# Finding the pressure at which ZrGeO4 (I4_1/a) reaches a target maximum zone-centre phonon frequency without LO shift

Calculations with PBEsol in VASP are used to determine the pressure at which the maximum zone-centre phonon frequency without LO shift of ZrGeO4 (I4_1/a) equals 783.5 cm⁻¹, within a tolerance of 3.0 cm⁻¹. Runs are available at 0, 5, 10 and 15 GPa and at no other settings.

At 0 GPa, the calculation yields 763.9 cm⁻¹.

An extreme setting was tried first. Its result falls short of the target, which leaves settings on one side only. Next: 5 GPa, with 783.6 cm⁻¹. This result lies within the tolerance of the target, and the search ends here.